Searching among crystals of space group P-4m2 for a crystal with a given maximum zone-centre phonon frequency without LO shift

Problem: which of 12 crystals of space group P-4m2 has a maximum zone-centre phonon frequency without LO shift of 688 cm⁻¹, within 20 cm⁻¹? I calculate the maximum zone-centre phonon frequency without LO shift with PET-OMat-S in UPET, one candidate at a time.

For each candidate I already know the volume per atom from earlier calculations:

```
candidate    volume per atom (Å³)
Y2MnNiPb2                    23.4
In2SbP                       31.3
In2Co3Ni3C2                  11.4
RbTiCuN2                     17.0
NbPt2Mo5                     16.0
YTaO4                        11.7
LiLa2NiSb4                   25.0
TaVO4                        10.3
MnHgTe2                      34.1
Al2GaInP4                    22.1
Fe3Co3Pb2C2                  11.9
Ga2SbAs                      26.9
```

In earlier results for crystals of space group P-4m2, the maximum zone-centre phonon frequency without LO shift is mostly lower when the volume per atom is larger. This tells me which candidate to try.

First I calculate Ga2SbAs: 231 cm⁻¹. The result is below the target. Next I try TaVO4, whose volume per atom is smaller (10.3 Å³), and obtain 680 cm⁻¹. This crystal meets the requirement, and the search ends.